This section asks one question. What biaxial strain in the (001) plane gives ZrHfGe2O8 (I-4) a band gap of 4.64 eV, within 0.02 eV? Runs with LAK in VASP 6.6.1 settle it. The geometries come from an earlier relaxation with PBE. The available settings are 0, +1, +2 and +3 %. No others can be used.

A first run at 0 % gives 4.75 eV.

The search started from an extreme setting. That run gave a value that was too high. All remaining settings therefore lie on one side. The next choice was +1 %, which gave 4.64 eV. This is close enough to the target of 4.64 eV. The search stops here.